The transverse speed of sound of TiC (rock salt) was to be brought to 6.23 km/s, within 0.01 km/s, by choice of the pressure. The runs used PBEsol in Quantum ESPRESSO 7.5. Only the settings 0, 3, 6 and 12 GPa were available for the runs.

The run at 3 GPa came first and gave 6.18 km/s.

Too low so far. One run alone could not show the direction, and a second was made at 12 GPa, with 6.31 km/s.

A linear estimate from the last two runs put the target at about 6.5 GPa. The run was made at 6 GPa, the nearest available, and gave 6.23 km/s.

This was close enough to 6.23 km/s, and the search was closed after three runs.